We look for the share of Al replaced by Hg at which Al5CuMo2 (P4/mmm) has a distance to the site's neighbours of 2.8507 Å, within 0.0050 Å, and run r2SCAN calculations in VASP 6.6.1 to find it. We can run the calculations only at 0, 5, 10 and 20 %.

We start at 10 % and get 2.8034 Å. This is too low, and one run does not show which way to go, so we try 5 % next. It gives 2.7962 Å. We move away from the target, so the next run goes the other way, to 20 %, and yields 2.8502 Å. That is within the tolerance, so no further runs are needed.